## The share of Li replaced by Na at which LiNbO3 (R3c) attains a prescribed band gap

This section determines, by calculation with PBEsol in VASP, the share of Li replaced by Na that gives LiNbO3 (R3c) a band gap of 3.15 eV to within 0.04 eV. At settings other than 0, 25, 50, 75 and 100 %, no runs could be done.

The first run, at 25 %, gives 3.28 eV. As the value is too high and its dependence on the setting is not yet known, a second calculation is performed at 0 %. It yields 3.47 eV. A straight line through the last two runs reaches the target at about 42 %. The nearest available setting is 50 %, which gives 3.13 eV. The result therefore agrees with the target of 3.15 eV within the tolerance, and no further run is needed.